At what share of Cd replaced by Mg does the mean nearest-neighbour distance of Cd6Te3Se2S (Cm) reach 2.632 Å within 0.003 Å? Runs with PET-OMAD-S in UPET settle this. Calculations are available only at 0, 16.7, 66.7, 83.3 and 100 %, so the answer must be chosen from these settings.

The first run, at 100 %, gives 2.591 Å. A value below the target at the extreme first setting leaves only the settings on one side. Of these, 83.3 % comes next and yields 2.596 Å. The last step went the right way but not far enough, so the next run goes further, to 66.7 %. It gives 2.608 Å. A linear estimate places the target at about 34 %. At 16.7 %, the nearest available setting, the result is 2.632 Å. With this result inside the tolerance, the search stops.